The aim here is to find the biaxial strain in the (001) plane at which La4Y2O9 (C2/m) has a density of 6.549 g/cm³ to within 0.010 g/cm³. We address this with PBEsol in VASP 6.6.1. Runs are available at -2.25, -1.5, -0.75 and 0 % and at no other settings.

At 0 %, the starting point, the result is 6.475 g/cm³. The value so far is too low. Since stretching a crystal usually lowers its density, the next run moved to -0.75 %, which gave 6.546 g/cm³. The result falls within the tolerance, so this setting is the one we keep.